Take ZnSnAs2 (I-42d). Which share of As replaced by P gives it a density of 5.342 g/cm³, to within 0.050 g/cm³? We'll find out by running PBEsol in GPAW. Runs are possible at 0, 25, 50, 75 and 100 %. That's the full list.

The first run is at 75 %, and it gives 4.856 g/cm³.

The value is too low. To see which way it moves, we need a second run. At 100 % it's 4.586 g/cm³.

A linear estimate from the last two runs says about 30 %. Closest available is 25 %. It gives 5.334 g/cm³.

This one is within the tolerance. So we are finished. It took three runs.